Target: an elastic constant C13 of 105.2 GPa for LuPO4 (I4_1/amd), within 2.0 GPa. The setting varied is pressure, and the elastic constant C13 is calculated with PBEsol using VASP. Runs are available only at 0, 3, 6 and 12 GPa.

A first calculation at 3 GPa returns 114.5 GPa. A second point is needed to find the direction, as the value is too high. At 0 GPa it is 104.2 GPa. The result meets the target (105.2 GPa) within tolerance. Search complete. For reference, interpolation gives about 0.29 GPa as the setting for exactly 105.2 GPa.